Sought: the strain along [0001] under uniaxial stress that gives Si5SnC6 (P3m1) a density of 4.00 g/cm³, within 0.01 g/cm³. All runs were made with GFN1-xTB in tblite. No settings other than -4.5, -3, -1.5 and 0 % were considered in the calculations.

At 0 %, the first run yields 3.96 g/cm³.

The next run used -3 %, which gave 4.04 g/cm³. This setting was chosen on the side indicated by physics, since stretching a crystal usually lowers its density and the preceding value was too low.

A straight line through the last two runs reaches the target at about -1.5 %. The nearest available setting is -1.5 %, which gives 4.00 g/cm³.

This value lies within the tolerance, so the search was concluded after three runs.